At which strain along [0001] under uniaxial stress does the volume per atom of Al4C3 (R-3m) reach 11.767 Å³, within 0.010 Å³? You answer this with PBEsol calculations in SIESTA. You can run the calculation only at 0, +0.75, +1.5 and +2.25 %.

At 0 %, the first calculation yields 11.633 Å³. So far the result is too low. We know that stretching a crystal usually gives it more volume. This tells us which side to search, and the next run uses +1.5 %, which gives 11.768 Å³. With this result the search is complete.